The question was at which strain along [001] under uniaxial stress the band gap of NaHO (P2_1/m) would come to 4.537 eV, with a tolerance of 0.005 eV. Calculations with HSE06@PBE in GPAW were used to answer it. The geometries came from an earlier relaxation with PBE. Runs were limited to -1.6, -0.8, 0, +0.8 and +1.6 %, and the answer was sought among these settings only.

Starting at 0 %, the calculation returned 4.581 eV.

This came out too high, but one run alone did not show the direction, so a second run followed at -1.6 %, giving 4.636 eV.

From the last two runs, a linear estimate placed the target near +1.28 %. We used the closest available setting, +1.6 %, and obtained 4.539 eV.

That result was close enough to 4.537 eV, so the search stopped after three runs.